The task is to find, among 14 crystals that contain lead, a crystal with a minimum direct gap of 1.000 eV, within 0.200 eV. Candidates are calculated one after another with HSE06@PBE in GPAW 26.7.0. Structural relaxation was carried out beforehand, with r2SCAN.

The mean atomic mass is already known for each candidate and is listed below.

| candidate | structure | mean atomic mass (u) |
|---|---|---|
| SnPbB2O6 | R-3 | 44 |
| PbSb2O6 | P-31m | 61 |
| Zn2Pb3Se2S3 | Cm | 101 |
| LaNbPb2O6 | Pmm2 | 74 |
| Ba2SrHf4PbO12 | I4/mmm | 74 |
| TaInPb2O6 | I4/m | 81 |
| BaHf2PbO6 | Amm2 | 80 |
| NaHfNbPbO6 | F-43m | 60 |
| PbSbAsO6 | P312 | 56 |
| PbCl2 | rutile | 93 |
| HgPbTe2 | P3m1 | 166 |
| ZrAl2PbO6 | P4/mmm | 45 |
| CdPbTeSe | P3m1 | 132 |
| Ca2PbO4 | Pbam | 50 |

For crystals that contain lead, earlier results indicate that a higher mean atomic mass mostly goes with a smaller minimum direct gap, and the choice of candidates is guided by this.

For TaInPb2O6, taken first, the result is 3.484 eV. The result exceeds the target. The next candidate therefore has a higher mean atomic mass: HgPbTe2 (166 u), which gives 1.097 eV. Since this is within the tolerance, this crystal is the one that was looked for.